Target: a density of 5.99 g/cm³ for Zr2HfTiSi4 (Pm), within 0.01 g/cm³. The setting varied is biaxial strain in the (001) plane, and each run is carried out with vdW-DF2 in SIESTA 5.4.2. The permitted settings are fixed at 0, +1, +2 and +3 %, and no other values can be requested.

A first calculation at 0 % returns 6.06 g/cm³. Because stretching a crystal usually lowers its density and the current value is too high, the workflow selects +2 % as the next setting. It returns 5.92 g/cm³. A straight line through the last two runs reaches the target at about +1.0 %. The nearest available setting is +1 %, which gives 5.99 g/cm³. With this value inside the tolerance, the workflow finishes.